In this example we search for a value of the biaxial strain in the (001) plane. At that value, the volume per atom of Si3Ge4Sn (Pmm2) should be 23.04 Å³, give or take 0.09 Å³. We use PET-OMat-S in UPET for every run. Only the following settings can be chosen for a run: -4.5, -3, -1.5 and 0 %.

Let us start with -3 %. The result is 22.81 Å³.
The current value is too low. Here the physics helps, since stretching a crystal usually gives it more volume. The next setting is therefore 0 %. It gives 23.67 Å³.
A straight line through the two latest points crosses the target at roughly -2.2 %. So we go to -1.5 %, the nearest setting. This gives 23.24 Å³.
No setting hits the target this time. The neighbours -3 % and -1.5 % give results on either side of 23.04 Å³. Neither is within the tolerance. The nearer one is -1.5 %, at 23.24 Å³. If we join the two results with a straight line, it reaches the target at about -2.2 %.